Adjusting biaxial strain in the (110) plane to reach a set mean nearest-neighbour distance for CeMo2Si2C (P4/mmm)

Question: at which biaxial strain in the (110) plane does the mean nearest-neighbour distance of CeMo2Si2C (P4/mmm) reach 2.298 Å, within 0.001 Å? Answered by calculations with PBEsol in CP2K 2026.2. Available settings for the runs: 0, +0.5, +1 and +1.5 %. No other values can be run.

The first calculation, at +1 %, yields 2.290 Å. So far the value is too low. The next run uses +1.5 %, chosen because stretching a crystal usually moves its atoms apart. It gives 2.297 Å. The target was 2.298 Å, and this result is within tolerance. Done.